At which biaxial strain in the (11-20) plane does the Fermi velocity of Hf2CN (R-3m) reach 8.987 ×10⁵ m/s, within 0.020 ×10⁵ m/s? We answer this with revTPSS calculations in VASP 6.6.1. The crystal structures had been relaxed with r2SCAN before these calculations. In this exercise, calculations are limited to 0, +1, +2 and +3 %.

The first run, at 0 %, gives 9.110 ×10⁵ m/s. With +2 %, the next run gives 8.830 ×10⁵ m/s. This is the only direction left, because the first run used the last setting at one end of the range and its value was too high. A straight line through the last two runs reaches the target at about +0.9 %. The nearest available setting is +1 %, which gives 8.980 ×10⁵ m/s. That is close enough to the target of 8.987 ×10⁵ m/s, and we stop after three runs.